This workflow looks for the strain along [111] under uniaxial stress that brings the density of TiNiGe (half-Heusler) to 6.774 g/cm³, with a tolerance of 0.004 g/cm³. The calculations use SCAN in VASP. Calculations are possible at 0, +0.8, +1.6 and +2.4 %. Settings in between these values are not covered.

At 0 %, the first calculation gives 6.802 g/cm³. So far the value is too high. It is known that stretching a crystal usually lowers its density, and this points to +0.8 % as the next setting. The run there returns 6.776 g/cm³. This result is within the tolerance, so the search ends here.